At which biaxial strain in the (0001) plane does the in-plane stress of ZrHfTiN3 (P3m1) reach 3.38 GPa, within 0.60 GPa? Calculations with PET-OMat-S in UPET answer this question. Runs are restricted to -1.5, -0.75, +0.75 and +1.5 %, and no intermediate settings can be computed.

Starting at -0.75 %, the calculation yields -3.19 GPa. It is known that more stretching needs more tensile stress. As the current value is too low, the next setting is +0.75 %, and it gives 3.09 GPa. After two runs, the setting +0.75 % gives 3.09 GPa, which meets the target.